GaTe (single layer): finding the share of Te replaced by Se that gives the wanted formation energy

At what share of Te replaced by Se does the formation energy of GaTe (single layer) reach −0.5771 eV/atom, within 0.0100 eV/atom? We answer this with PET-OMat-S calculations in UPET. The calculations can be done at 0, 33.3, 66.7, 83.3 and 100 %. No other settings are available.

We start at 83.3 %. The result is −0.5383 eV/atom. The result is too high. To see which way to go, we need a second run. At 33.3 % we get −0.4332 eV/atom.

That step went the wrong way. So the next run is at 100 %, on the other side. It gives −0.5782 eV/atom. This is close enough to the target of −0.5771 eV/atom, and we stop after three runs. An interpolation between the runs puts exactly −0.5771 eV/atom at roughly 99.5 %.